The biaxial strain in the (001) plane needed for a given maximum zone-centre phonon frequency without LO shift of InCuF4 (C2/m)

The aim is a maximum zone-centre phonon frequency without LO shift of 452.14 cm⁻¹ for InCuF4 (C2/m), within 0.50 cm⁻¹, by changing the biaxial strain in the (001) plane. Each setting was calculated with PBEsol, using GPAW. Keep in mind that we can only run the calculations at -2.4, -1.6, -0.8 and 0 %, so the answer has to be one of those settings.

At -0.8 %, the starting point, the result is 456.56 cm⁻¹. That is too high, and one run alone does not tell which way to go, so the second run is at 0 %. It gives 462.49 cm⁻¹. If the value changed linearly, the target would be reached near -1.40 %. So the next run is at -1.6 %, the nearest setting available, giving 454.84 cm⁻¹. From the last two runs, a linear estimate gives about -2.16 %. Taking the nearest available setting, -2.4 %, the result is 451.97 cm⁻¹. That is within the tolerance, so the search stops here.